## Which share of Sb replaced by As brings GaSb (zinc blende) to the wanted volume per atom?

At which share of Sb replaced by As does the volume per atom of GaSb (zinc blende) come to 23.52 Å³, within 0.30 Å³? We run LDA calculations in VASP to find out. We restrict the search to 0, 25, 50, 75 and 100 %, since the setup allows runs at these settings only.

At 0 %, the first calculation yields 27.79 Å³. At the outermost setting the first run gives a value that is too high. The remaining candidates all lie on one side, and the next run, with 50 %, gives 24.90 Å³. By a linear estimate, the target lies at about 74 %. The run at 75 %, the nearest available setting, gives 23.49 Å³. This lies within the tolerance, and the search closes after three runs.